Target: a density of 5.205 g/cm³ for CoNi3Si8 (Pmmm), within 0.030 g/cm³. Setting varied: share of Ni replaced by Pd. Method: SevenNet-0 in SevenNet 0.13.0. For this question, the choice is limited to 0, 33.3, 66.7 and 100 %, since those are the only settings at which runs are possible.

The first run, at 100 %, gives 5.386 g/cm³. Starting from an extreme setting, the first result was too high. Settings on that side are exhausted by definition, so we move inward to 33.3 %. The result there is 5.044 g/cm³. The last two runs suggest, by a straight line, a setting of about 65 %. At 66.7 %, the closest available, the result is 5.207 g/cm³. This is acceptably close to the target of 5.205 g/cm³, so the search is complete.